At which thickness of a film with (001) faces does the minimum direct gap of ZrO2 (I4_1/amd) reach 3.178 eV, within 0.020 eV? Calculations with LDA in CP2K answer this. All calculations use crystal structures relaxed previously with PBE. The available settings are limited to 5.4, 8.1, 10.8 and 13.5 Å.

The first run, at 10.8 Å, gives 3.097 eV. Since the value is too low and its trend unknown, the next run goes to 13.5 Å and gives 3.059 eV.

Going the other way, to 5.4 Å, gives 3.516 eV, since the last step was in the wrong direction. The target lies between the results at 5.4 Å and 10.8 Å, so the next run is at 8.1 Å. It gives 3.189 eV. After four runs, the setting 8.1 Å gives 3.189 eV, which meets the target of 3.178 eV.